The task is to find, among 11 crystals of three elements, a crystal whose mean nearest-neighbour distance is 2.3097 Å within 0.0400 Å. Each candidate is calculated in turn with PET-OMat-S, using UPET.

The mean atomic mass of each candidate is already known and is given in the table below.

```
candidate,structure,mean atomic mass (u)
AlInPt,half-Heusler,112.29
SnSe2O6,P2_1/c,41.41
SrAl2In2,Imm2,74.24
In4Se3S,Pm-3m,91.03
Al6NiAg,P-6m2,41.06
Ti3InC,Pm-3m,54.09
Ca5ZnO6,P2/m,30.15
MnCoB4,Pmm2,26.19
Cr3Fe3Ge2,Amm2,58.60
MgCuO2,P-6m2,29.96
Al2FeNi,Heusler,42.13
```

Earlier results for crystals of three elements show that those with a higher mean atomic mass mostly have a larger mean nearest-neighbour distance. We use this to guide the choice. We begin with AlInPt, and its mean nearest-neighbour distance is found to be 2.6963 Å. Since the value is too high, we choose SrAl2In2, with a lower mean atomic mass of 74.24 u, and obtain 2.9102 Å. The value for SrAl2In2 lies further from the target than before. The mean atomic mass is evidently not all that counts, and we proceed. To bring the value down, we move to Ca5ZnO6, whose mean atomic mass of 30.15 u is lower. Its result is 2.3454 Å. With this result we have found the crystal sought, and the search ends.